Which biaxial strain in the (0001) plane gives TaS2 (R3m) a volume per atom of 20.03 Å³, within 0.07 Å³, is the question here, and calculations with rVV10 in the unnamed plane-wave code settle it. We restrict the runs to -2, -1, 0, +1 and +2 %, and no intermediate settings are computed.

A first run at −2 % returns 19.34 Å³. The current result is too low, and stretching a crystal usually gives it more volume. The next run therefore uses −1 % and yields 19.67 Å³. The two most recent runs define a straight line that meets the target at about +0.1 %. The run at 0 %, the nearest available setting, gives 20.00 Å³. This is within the tolerance of the target value, so the search ends.